Finding the pressure that gives HfRhGe (P-62m) a chosen volume per atom

At which pressure does the volume per atom of HfRhGe (P-62m) come to 15.399 Å³, within 0.030 Å³? I used PBEsol calculations in VASP to find out. I can only run the calculation at the following settings: 0, 2, 4, 6 and 8 GPa.

I started at 4 GPa, which gives 15.688 Å³. So far the value is too high. Since pressure lowers the volume per atom, I moved to 6 GPa, which gives 15.546 Å³. A straight line through the last two runs reaches the target at about 8.1 GPa. The nearest setting available is 8 GPa, which gives 15.410 Å³. The result meets the target of 15.399 Å³ within the tolerance, so the search ends after three runs.